**Which of the crystals that contain manganese has the desired degree of spin polarisation near the Fermi level**

The target is a degree of spin polarisation near the Fermi level of 22 %, with a tolerance of 3 %, and the candidates are 10 crystals that contain manganese. Their degree of spin polarisation near the Fermi level is calculated one by one with vdW-DF-cx in SIESTA. The crystal structures used here had been relaxed beforehand with PBEsol. The following table gives the mean atomic mass of each candidate, which is known beforehand.

| candidate | structure | mean atomic mass (u) |
|---|---|---|
| MnPtTe2 | Pmma | 126 |
| MnFeCoNi | Pmm2 | 57 |
| Mn2CoGe | F-43m | 60 |
| Mn2FeNi3 | Pmmm | 57 |
| MgMn2GaNi4 | R-3m | 55 |
| Rb2MnAgF6 | Fm-3m | 45 |
| Mn2ZnO6 | P-31m | 30 |
| MnFeBi2O6 | R3 | 62 |
| HfMnGe | P-62m | 102 |
| MnCu2SnS4 | I-42m | 54 |

The choice was guided by a trend seen in earlier results for crystals that contain manganese, namely that a higher mean atomic mass mostly comes with a lower degree of spin polarisation near the Fermi level. As a starting point, Mn2ZnO6 is calculated, giving a degree of spin polarisation near the Fermi level of 100 %. The value exceeds the target, and the search therefore moves to a higher mean atomic mass. For HfMnGe, with a mean atomic mass of 102 u, the result is 23 %. The result agrees with the target of 22 % within the tolerance, and the search among the crystals ends here.